Which of 10 crystals that contain zinc has a band gap of 5.5 eV, within 0.1 eV? The band gap is calculated with G0W0@PBE in VASP 6.6.1, one candidate at a time. All calculations start from structures relaxed earlier with PBEsol.

The mean atomic mass of every candidate is already known and is listed below.

```
candidate	mean atomic mass (u)
KLaZnH6 (P3m1)	28
ZnCdSe2 (P-4m2)	84
Mg3ZnO4 (R-3m)	25
Ca3ZnO4 (Pm-3m)	31
Ba2ZnN2 (I4/mmm)	74
V2Zn2O7 (C2/m)	31
Zn2Sn2SeS3 (P3m1)	68
MgZn3Se2S2 (P3m1)	55
ZnSiN2 (R-3m)	30
MgZnCd2S4 (P3m1)	55
```

Among crystals that contain zinc, a higher mean atomic mass has mostly gone with a smaller band gap in earlier results. The search uses this as a guide.

For MgZnCd2S4, the first candidate, the band gap is 2.6 eV. The result falls short of the target. Next comes Mg3ZnO4, whose mean atomic mass is lower at 25 u. Result: 5.5 eV. The crystal meets the criterion, so no further candidate is needed. Total: two runs.